A crystal with a volume per atom of 19.4 Å³, to within 0.5 Å³, is to be found among 10 crystals of space group I4/mmm. Each candidate is calculated in turn with PBE in Quantum ESPRESSO 7.5.

The mean atomic mass of each candidate is already known and is listed below.

| candidate | mean atomic mass (u) |
|---|---|
| V2Se5 | 71.0 |
| Ba2ZrO4 | 61.4 |
| CaC2 | 21.4 |
| ScNi2Si2 | 43.7 |
| Na2PtH4 | 35.0 |
| CaPd2Ge2 | 79.6 |
| In | 114.8 |
| Sc2SO2 | 30.8 |
| Cd2PbO4 | 70.9 |
| InAg3 | 109.6 |

The choice was guided by earlier results for crystals of space group I4/mmm, in which the volume per atom is mostly larger where the mean atomic mass is higher. The search begins with CaC2, which gives 16.1 Å³. A crystal with a higher mean atomic mass is required, as the last value is too low. Sc2SO2, whose mean atomic mass is 30.8 u, yields 14.2 Å³. For Sc2SO2, the value moves away from the target, which shows that the mean atomic mass is not the only factor. The search is continued nonetheless. A crystal with a higher mean atomic mass is required, as the last value is too low. Ba2ZrO4, whose mean atomic mass is 61.4 u, yields 17.3 Å³. A straight line through the last two results puts the target at a mean atomic mass of about 82.1 u. Of the remaining candidates, CaPd2Ge2 comes closest (79.6 u), and it gives 19.3 Å³. The target of 19.4 Å³ is matched within the tolerance by this crystal, and the search was closed after four runs.